Adjusting the share of Sb replaced by As to set the density of Sb (R-3m)

The aim was to find the share of Sb replaced by As that brings the density of Sb (R-3m) to 6.765 g/cm³, within a tolerance of 0.040 g/cm³, on the basis of LDA calculations carried out in VASP 6.6.1. Runs can be carried out only at 0, 25, 50, 75 and 100 %, with no intermediate settings.

Starting at 0 %, we obtain 6.873 g/cm³. With the first run placed at one end of the range of settings and its result too high, all remaining candidates lie on a single side. Among them, 50 % comes next, and it gives 6.626 g/cm³. According to a linear estimate from the last two runs, the target is reached at about 22 %. At 25 %, the closest available setting, we find 6.779 g/cm³. With this result inside the tolerance, the search stops, having taken three runs in total.

For completeness, every run discussed in this section is collected in the following table in chronological order.

```
share replaced (%)  density (g/cm³)
0                             6.873
50                            6.626
25                            6.779
```